The volume per atom of Zn2Cd4Se3S3 (P3m1) as a function of biaxial strain in the (0001) plane

At what biaxial strain in the (0001) plane does Zn2Cd4Se3S3 (P3m1) attain a volume per atom of 24.254 Å³, to within 0.030 Å³? Calculations with PET-OMAD-S in UPET 0.3.1 are used to answer this. Calculations are available only at the following settings: -0.75, 0, +0.75 and +1.5 %.

The initial setting is 0 %. This gives 24.478 Å³. So far the value is too high. It is known that stretching a crystal usually gives it more volume. The search therefore moves to -0.75 %, and the result is 24.256 Å³. The target of 24.254 Å³ is thereby met within the tolerance, and the search stops here.